We used ABINIT 10.8.3 with PBEsol to work out which biaxial strain in the (100) plane gave Al2Ga4As5P (Cm) a band gap of 0.7 eV, allowing 0.1 eV either way. Only the settings -1.5, 0, +1.5 and +3 % are admissible for the calculations.

We started at -1.5 % and got 1.0 eV. That first run, at the outermost setting, gave a value that was too high. Nothing lay past it, so we went the other way to 0 %, and the result was 0.9 eV. From the last two runs, a linear estimate gave about +3.0 %. We could not run exactly there, so we took +3 % and got 0.4 eV. The linear estimate from the last two runs put the target at about +1.2 %, so we went to +1.5 %, the nearest available setting. That gave 0.7 eV. So we had hit the target within the tolerance and stopped.